The aim is to find the strain along a shortest lattice vector under uniaxial stress that brings the ionisation energy of V2O5 (single layer) to 8.776 eV, within 0.005 eV. This is done by a sequence of calculations with PBE in VASP. The settings open to calculation are restricted to -1.5, 0, +1.5 and +3 %.

At +3 %, the first run yields 8.742 eV. A value that is too low was obtained in the first run, which used the end point of the range of settings. The remaining settings all lie on one side of it, and 0 % is taken next. It gives 8.808 eV. A straight line through the last two runs reaches the target at about +1.5 %. The nearest available setting is +1.5 %, which gives 8.773 eV. With this result the target of 8.776 eV is reached within the tolerance, and the search is ended.